The question is which volume per atom brings the band gap of KF (CsCl type) to 7.5 eV, within 0.1 eV. Calculations with r2SCAN in the unnamed code answer it. The set of possible settings is limited to 15.098, 15.58, 16.062, 16.543, 17.306, 18.661 and 19.109 Å³.

At 17.306 Å³, the first result is 7.2 eV.

This undershoots the target. A second setting, 16.543 Å³, tests the direction. The result is 7.5 eV. The result lies within the tolerance. No further runs are needed.